Target: a volume per atom of 10.641 Å³, within 0.600 Å³, among 16 crystals of three elements. Each candidate is calculated separately with PBE in VASP 6.6.1. Here is the known mean atomic mass for every candidate:

```
candidate  structure  mean atomic mass (u)
MgCoNi          Amm2                  47.3
V2CdO6          C2/m                  34.5
La2Zn10Ni     I4/mmm                  76.2
Ti5VSn3     P6_3/mcm                  71.8
YAl5N6          P2/m                  25.7
Sc11Mn3Os      Fm-3m                  56.6
Ag2SiO3         Cmcm                  48.6
Hg3SeS2        P-3m1                 124.1
GaAlAs2        F-43m                  61.6
Pb2SbI        P4/mmm                 165.8
TiTa2C3         Immm                  74.3
Tb4CdNi        F-43m                 134.5
YAl3N4          C2/m                  28.2
B4Sb3N          Pmm2                  52.8
Tb3Co11B4     P6/mmm                  64.9
MnZnW           Ama2                 101.4
```

The choice leans on earlier results for crystals of three elements, where a higher mean atomic mass has mostly meant a larger volume per atom.

I started with B4Sb3N, which gives a volume per atom of 15.075 Å³. The result is above the target, so the next candidate should have a lower mean atomic mass. YAl3N4 has 28.2 u and comes out at 10.448 Å³. This result fits, so this crystal is the answer and the search ends.